We look for a crystal among 9 crystals of space group Imm2 whose minimum direct gap is 0.74 eV, to within 0.06 eV. Candidates are calculated one by one with PBEsol in Quantum ESPRESSO.

The following table lists the known mean atomic mass of each candidate.

\begin{tabular}{lr}
\hline
candidate & mean atomic mass (u) \\
\hline
MgZnCdO3 & 42 \\
Al6InAs2P5 & 42 \\
ZrSi2GeO8 & 29 \\
Zn7SeS6 & 52 \\
Al3SbP2 & 44 \\
Cd2HgSeS2 & 95 \\
Zn2HgSe2S & 87 \\
Sr6GeCO2 & 64 \\
Zn5Te4Se & 92 \\
\hline
\end{tabular}

We rely on a trend seen in earlier results for crystals of space group Imm2. Those with a higher mean atomic mass mostly have a smaller minimum direct gap. The first candidate is Zn2HgSe2S, whose minimum direct gap comes out at 0.35 eV. Too low. Moving to a lower mean atomic mass, the search takes Zn7SeS6, at 52 u, which returns 1.76 eV. Since the result exceeds the target, the next choice is Sr6GeCO2, whose mean atomic mass of 64 u is higher. It yields 0.74 eV. So this is the crystal that was looked for, and no further candidates need to be checked.